The task is to find the biaxial strain in the (10-10) plane at which the mean nearest-neighbour distance of BaSi2 (CdI2 type) reaches 2.7385 Å, within 0.0010 Å. This is answered by calculations with r2SCAN in the unnamed code. Only the settings -1.5, -0.75, 0, +0.75 and +1.5 % are available for the runs.

The first run, at +0.75 %, gives 2.7356 Å. The current value is too low. It is known that stretching a crystal usually moves its atoms apart, so the search continues with +1.5 %, which yields 2.7389 Å. The target is thus met within the tolerance, and the search concludes after two runs.